**Hf2SiGeO8 (Pm): adjusting shear strain between [001] and [010] to reach a chosen mean nearest-neighbour distance**

The question here is which shear strain between [001] and [010] gives Hf2SiGeO8 (Pm) a mean nearest-neighbour distance of 1.9117 Å, within 0.0005 Å. We calculate the mean nearest-neighbour distance with PET-OMat-S, using UPET. Only the settings 0, +1.5, +3 and +4.5 % are open to us for calculations.

We begin with a run at 0 %, which gives 1.9175 Å. I start at one end of the range, and the result is too high. This leaves settings on one side only. With +3 %, the value becomes 1.9117 Å. With 1.9117 Å at +3 %, the search reaches its target. It needs two runs.